### Search among crystals that contain niobium for a wanted mean nearest-neighbour distance

This search went through 11 crystals that contain niobium to find one with a mean nearest-neighbour distance of 1.89 Å, within 0.02 Å, with the mean nearest-neighbour distance obtained for each candidate in turn from PBEsol calculations in the unnamed code.

Before the search, the mean atomic mass of every candidate was already known. The values are listed here.

| candidate | mean atomic mass (u) |
|---|---|
| NbSi4C5 (Imm2) | 26.53 |
| Nb2Se5 (Pmmn) | 82.95 |
| BaSrTiNbO6 (P4/nmm) | 46.17 |
| Nb4As3P (C2) | 78.42 |
| Nb3CN2 (Amm2) | 53.12 |
| Sr2LaNbO6 (Fm-3m) | 50.30 |
| Nb2Si3C5 (Imm2) | 33.01 |
| Ti3NbCN3 (Cm) | 36.32 |
| Nb3C2 (P4/mbm) | 60.55 |
| Li2TaNbN2Cl2 (P3m1) | 48.33 |
| Na2TaNbO6 (R3) | 41.58 |

Among crystals that contain niobium, earlier results indicated that the mean nearest-neighbour distance was mostly larger where the mean atomic mass was higher. The search was guided by this.

1. We started with Sr2LaNbO6, which gave 2.22 Å.
2. The result was above the target, and we moved to a lower mean atomic mass with NbSi4C5 (26.53 u), which gave 1.90 Å.

This crystal met the requirement, and no further candidates were checked.